Which biaxial strain in the (0001) plane gives TiPbSeC (R3m) the in-plane stress we want?

For TiPbSeC (R3m), which biaxial strain in the (0001) plane gives an in-plane stress of -1.2 GPa, within 0.1 GPa? I find out by running rev-vdW-DF2 calculations in VASP. Runs are available at -1.5, -0.75, +0.75 and +1.5 % and at no other setting.

The first calculation is at +1.5 %. It gives 1.0 GPa. With the value too high, I look at what we know: more stretching needs more tensile stress. This points me to +0.75 %, and that run gives 0.5 GPa. By a straight line through the two most recent points, the target lies at about -1.80 %. At -1.5 %, the closest setting I can use, I get -1.2 GPa. That is within the tolerance, which ends the search.